Among 10 crystals that contain bromine, one with an effective hole mass of 0.95 mₑ, within 0.05 mₑ, was sought. Each candidate was calculated in turn with LDA in VASP 6.6.1.

Earlier calculations had already given the minimum direct gap of every candidate. These values are listed below.

```
candidate	structure	minimum direct gap (eV)
CsPbBr2Cl	P4/mmm	1.188
CsPbBr3	cubic perovskite	1.159
K4BrCl3	Pmmm	4.442
Cs2Pb2Br3Cl3	Cm	1.507
CsPbBr2F	P4/mmm	1.447
MgSn2Br6	P-31m	1.782
K2BrCl	R-3m	4.481
Li5Br2Cl3	R-3m	5.172
Mg2IBr3	P-6m2	1.503
Rb4BrCl3	Pmmm	4.463
```

The candidates were ordered using earlier results for crystals that contain bromine: in those, a larger minimum direct gap mostly meant a larger effective hole mass. The first candidate was MgSn2Br6, with an effective hole mass of 0.46 mₑ. Since the value fell short of the target, K4BrCl3, with its larger minimum direct gap of 4.442 eV, was taken next, giving 0.91 mₑ. That result was within the tolerance, and the search among the crystals ended with this one.